Search over biaxial strain in the (001) plane for a given minimum direct gap of TaO2F (P4_2/mmc)

Which biaxial strain in the (001) plane brings the minimum direct gap of TaO2F (P4_2/mmc) to 2.477 eV, within 0.020 eV? Calculations with PBE, done in CP2K, settle this. Runs are possible only at -3, -1.5, 0, +1.5 and +3 %.

First run at 0 %. Result: 2.595 eV. Above the target. One point gives no direction. Second run at -1.5 %: 2.684 eV. The last two runs define a straight line. It meets the target near +2.0 %. The closest setting is +1.5 %, which gives 2.489 eV. At +1.5 %, the result is 2.489 eV. The target is met after three runs.